Using r2SCAN in the unnamed plane-wave code, I calculate the minimum direct gap of one candidate at a time until one of 13 crystals that contain germanium reaches 1.79 eV, within 0.10 eV. I start from the volume per atom of each candidate, known from earlier calculations:

| candidate | structure | volume per atom (Å³) |
|---|---|---|
| GeO2 | rutile | 9.31 |
| TiGeO3 | cubic perovskite | 11.45 |
| Cu2GePbS4 | I-4 | 21.75 |
| SiGe | Pmma | 21.36 |
| CdCu2GeSe4 | I-42m | 23.09 |
| MgSc2GeO6 | P2_1/c | 9.97 |
| K2Na2GeSe4 | Fddd | 30.64 |
| Si5Ge3 | Cm | 21.05 |
| GeSnO4 | Pmmm | 10.76 |
| Ge2SnN4 | R3m | 11.03 |
| Sc2GeSnO7 | Cm | 13.34 |
| Hf5GeN8 | Pm | 15.27 |
| Cd2SiGeO6 | R3 | 10.83 |

I choose the next candidate using a trend from earlier results: in crystals that contain germanium, a larger volume per atom mostly comes with a smaller minimum direct gap.

1. I begin the search with CdCu2GeSe4 and obtain a minimum direct gap of 0.16 eV.
2. That is too low, so I turn to a crystal with a smaller volume per atom: Sc2GeSnO7, whose volume per atom is 13.34 Å³. It gives 4.38 eV.
3. A linear estimate based on the last two results points to a volume per atom of about 19.32 Å³. With 21.05 Å³, Si5Ge3 is the closest candidate left. It gives 1.05 eV.
4. The result lies below the target. Next I take Hf5GeN8, with a smaller volume per atom of 15.27 Å³, and obtain 1.77 eV.

With this crystal I have found the one with 1.79 eV, after four runs in all.